**Finding the share of W replaced by Ag at which W (bcc) has the desired lattice parameter a**

This search concerns W (bcc): which share of W replaced by Ag brings its lattice parameter a to 3.2085 Å, within 0.0030 Å? Each run is a calculation with SevenNet-0 in SevenNet 0.13.0. Calculations are possible at 0, 25, 50 and 75 % and at no other settings.

A first run is made at 50 %. It gives 3.2366 Å. As the value is above the target and one run cannot show the direction, the next run is at 25 %. The result is 3.2071 Å. The target is 3.2085 Å, and this result falls within the tolerance. The search ends after two runs.